Objective: find the biaxial strain in the (010) plane at which the in-plane stress of NbSb2 (C2/m) reaches -3.13 GPa within 0.30 GPa. Each run is a MACE-MPA-0 calculation in MACE. Runs are available only at the following settings: -1.6, -0.8, +0.8 and +1.6 %.

Run 1, at +1.6 %: 2.78 GPa. As more stretching needs more tensile stress, a value that is too high indicates on which side to continue. The next run uses -0.8 % and yields -1.57 GPa.

From a linear estimate the target lies at about -1.66 %. At -1.6 %, the nearest available setting, the value is -3.27 GPa. This is within the tolerance, and the search ends.